The search looks among 14 crystals of space group P-6m2 for one with a density of 13.18 g/cm³, within 0.30 g/cm³. Each candidate is calculated in turn with PBE in Quantum ESPRESSO.

The table lists the candidates with their known mean atomic mass.

```
candidate    mean atomic mass (u)
MgHfHg6                       176
Sc2BeP2Se                      40
InNi2Sb                        88
Y2Se2S                         74
InCu3AgBi                     104
CdNi6Hg2Pb3                   124
AlGaIn2S6                      52
CoCu3                          62
Cu2SnSb                        92
Mn2SbAs                        77
Sc2AlBi3                      124
Be2GaN2Cl                      25
ScAlIn2O6                      40
ZrVN2                          43
```

Earlier results for crystals of space group P-6m2 show that those with a higher mean atomic mass mostly have a higher density. This trend guided the choice of candidates. CdNi6Hg2Pb3 is calculated first. Its density comes out as 11.19 g/cm³. This is too low. A crystal with a higher mean atomic mass is next. This is MgHfHg6, with a mean atomic mass of 176 u. It gives 13.13 g/cm³. This crystal is the one sought. The search needed two runs in total.